This section searches for the thickness of a film with (001) faces that brings the work function of La (fcc) to 2.628 eV, within 0.004 eV. All runs use r2SCAN in VASP. Our runs are limited to the settings 5.1, 10.3, 15.4 and 20.6 Å.

At 10.3 Å, our first run yields 2.673 eV. Because the result is too high and one run gives no direction, we add a run at 15.4 Å, which yields 2.695 eV. The direction of the last step is wrong, so we go to the other side, to 5.1 Å, where the result is 2.626 eV. This lies within the tolerance of the target, so the search ends after three runs.